Matching a wanted longitudinal speed of sound within crystals that contain manganese

Which of these 13 crystals that contain manganese comes to a longitudinal speed of sound of 3.298 km/s, within 0.100 km/s? Each is calculated in turn with PET-OMat-S using UPET 0.3.1.

For each candidate, the volume per atom is already known from previous calculations:

```
candidate    structure  volume per atom (Å³)
Mn2CoNi4Pt        Pmm2                 11.90
Mn3FeCo4B4        Amm2                  8.81
MnFe2Ni           P4mm                 10.79
LaMnPb2         I4/mmm                 27.74
YMnGa           P4/nmm                 19.77
Mn2CoNi           Pmm2                 10.59
Mn2Fe2CoNi        P4mm                 11.67
MnAlCo2       P4_2/mmc                 11.54
MnNi6Sn          Fm-3m                 12.13
MnCd2           P4/mmm                 22.38
MnFe2Ni5Pt2       P4mm                 12.34
MnIn2FeO6        P-6m2                 12.24
MnAlInNi        P4/mmm                 14.41
```

Within crystals that contain manganese, earlier results link a larger volume per atom to a lower longitudinal speed of sound in most cases. This points the search to the next candidate.

The calculation for Mn3FeCo4B4, the first candidate, gives 6.920 km/s.

This is too high, so a crystal with a larger volume per atom is next: LaMnPb2, with 27.74 Å³. It gives 2.949 km/s.

To raise the result, we choose MnCd2, whose volume per atom of 22.38 Å³ is smaller. The calculation gives 3.318 km/s.

This crystal is therefore the one sought, and the search ends after three runs.